Here is our question. At which pressure does the lattice parameter b of Ga3InO6 (Cm) reach 3.17 Å, within 0.01 Å? We answer it with PBEsol calculations in VASP 6.6.1. Only the following settings can be chosen for a run: 0, 3, 6, 9 and 12 GPa.

Our starting point is 12 GPa. There the calculation gives 3.02 Å. The current value is too low. Here the physics helps, since pressure usually shortens the lattice parameters. The next setting is therefore 9 GPa. It gives 3.04 Å. The direction was correct, but the step was too small. So we try 6 GPa. The result is 3.06 Å. We moved in the right direction, but not far enough. The next run is further on, at 0 GPa. It gives 3.18 Å. This result is within the tolerance. No more runs are needed. For a finer answer, interpolate between the runs. This gives about 0.50 GPa for exactly 3.17 Å.